To find which of 11 crystals that contain tin came to a mean nearest-neighbour distance of 2.71 Å, within 0.03 Å, candidates were calculated singly in VASP with optB88-vdW. Each candidate's mean atomic mass had been known before the search and is given here.

| candidate | mean atomic mass (u) |
|---|---|
| LiPt2Sn (Heusler) | 129.0 |
| Ge3Sn (P-4m2) | 84.1 |
| Ge2Sn3 (R-3m) | 100.3 |
| Si3Ge2SnC2 (Pm) | 46.5 |
| SnPbO3 (cubic perovskite) | 74.8 |
| Sn2Bi2O7 (Fd-3m) | 69.8 |
| GeSnS4 (P2/m) | 53.3 |
| Si2Ge3Sn3 (Fmm2) | 78.8 |
| Sn2SeS (P4/mmm) | 87.1 |
| YSn3 (Cu3Au type) | 111.3 |
| Sn2SeS (R-3m) | 87.1 |

The choice of candidates followed earlier results for crystals that contain tin, in which a higher mean atomic mass mostly came with a larger mean nearest-neighbour distance.

The search began with Sn2Bi2O7, which gave 2.15 Å. Since the value fell short of the target, the next candidate was Ge2Sn3, with a higher mean atomic mass of 100.3 u. Its result was 2.69 Å. The search ended here, since this was the crystal that had been sought.